Screening of crystals of space group C2/m for a target band gap

To identify which of 11 crystals of space group C2/m reaches a band gap of 0.56 eV within 0.10 eV, the band gap is calculated candidate by candidate with RPBE as implemented in Quantum ESPRESSO. The geometries used here had been obtained beforehand by relaxation with PBE. Each candidate's mean atomic mass, already known, is given in the table below.

| candidate | mean atomic mass (u) |
|---|---|
| K2MgFeF6 | 27.23 |
| Ta3AlCo8 | 86.77 |
| Sr2MgB2O6 | 28.83 |
| K2MgSnF6 | 33.52 |
| Al5Ag | 40.46 |
| ScGaN2 | 35.67 |
| Al4Ni3 | 40.57 |
| Li5SbO5 | 21.50 |
| Al5Ni | 32.27 |
| Si3Ge | 39.22 |
| Zr3HfSe8 | 90.33 |

Earlier results for crystals of space group C2/m show that those with a higher mean atomic mass mostly have a smaller band gap. This trend was used to guide the choice of candidates.

For K2MgSnF6, the first crystal calculated, the band gap comes out as 3.12 eV. To lower the result, a crystal with a higher mean atomic mass is selected: Ta3AlCo8 (86.77 u). Its calculation yields 0.00 eV. This result is too low, so a crystal with a lower mean atomic mass is taken next: Al4Ni3, with a mean atomic mass of 40.57 u. It gives 0.00 eV. To raise the result, a crystal with a lower mean atomic mass is selected: Si3Ge (39.22 u). Its calculation yields 0.60 eV. This crystal is therefore the one that was sought, and the search was concluded after four runs.